## A survey of crystals of space group P3m1 in pursuit of a target maximum zone-centre phonon frequency without LO shift

Among 13 crystals of space group P3m1, the search is for a crystal with a maximum zone-centre phonon frequency without LO shift of 559.8 cm⁻¹, allowing 20.0 cm⁻¹. Each candidate's maximum zone-centre phonon frequency without LO shift is computed in turn with MACE-MPA-0 in MACE.

The table below gives the known mean atomic mass of every candidate.

```
candidate    mean atomic mass (u)
AlB3P2N2                    18.67
NbGaGeC                     61.82
Al2CoCu                     44.11
Nb3VC2                      58.95
Cd2TeSe                    107.85
GdScO3                      50.04
FeMoAsP                     64.42
FeNi2Ir3Si3                 92.68
Al2CoNi                     42.90
Mn5PbTe5Se                  99.91
Si4GeC5                     24.50
MgCdNF                      42.43
LaGd3S6                     80.30
```

Among crystals of space group P3m1, previous calculations indicate that a higher mean atomic mass usually goes with a lower maximum zone-centre phonon frequency without LO shift. This trend informs which candidate to examine next. The first candidate is FeMoAsP, whose maximum zone-centre phonon frequency without LO shift comes out as 311.8 cm⁻¹. Since the value is too low, the next candidate should have a lower mean atomic mass. Si4GeC5, with 24.50 u, gives 845.1 cm⁻¹. Linear estimation gives a mean atomic mass of about 45.86 u for the target. Among the candidates left, Al2CoCu lies nearest at 44.11 u, and its result is 334.1 cm⁻¹. A linear estimate from the last two results gives a mean atomic mass of about 35.45 u. MgCdNF is nearest among those left. Its mean atomic mass is 42.43 u, and it gives 542.1 cm⁻¹. That matches the target of 559.8 cm⁻¹, so this crystal is the one being looked for.